Which share of In replaced by Al gives GaInN2 (R-3m) a lattice parameter a of 5.320 Å? A result within 0.030 Å counts as a hit. Runs are made with PBE in the unnamed code. The calculations can be done only at 0, 33.3, 66.7 and 100 %.

The first run is at 66.7 %. It gives 5.258 Å. This value is too low. One run does not show which way to go. So we make a second run at 100 %. It gives 5.109 Å. The last step went the wrong way. So the next run is at 33.3 %, on the other side. It gives 5.387 Å. The search ends without a match. The results for 33.3 % and 66.7 % lie on either side of 5.320 Å. Both miss the tolerance. We report 66.7 %, with 5.258 Å, as the closest. Between the two results, a straight line reaches 5.320 Å at about 51 %.